This section concerns the share of Pb replaced by Ge needed for the mean nearest-neighbour distance of Pb4TeSe2S (single layer) to reach 2.5785 Å, within a tolerance of 0.0200 Å. I ran SevenNet-l3i5 calculations in SevenNet at successive settings. Calculations can be carried out only at the following settings: 0, 25, 50, 75 and 100 %.

I started the search at 25 %, which gave 2.7415 Å. With the result above the target and no direction yet known, I tried 0 % next, which gave 2.8390 Å. From a linear estimate through the last two points, the target should lie at roughly 67 %. I chose 75 % as the nearest available setting, which gave 2.5654 Å. The result agrees with the target within the tolerance, and the search was complete after three runs.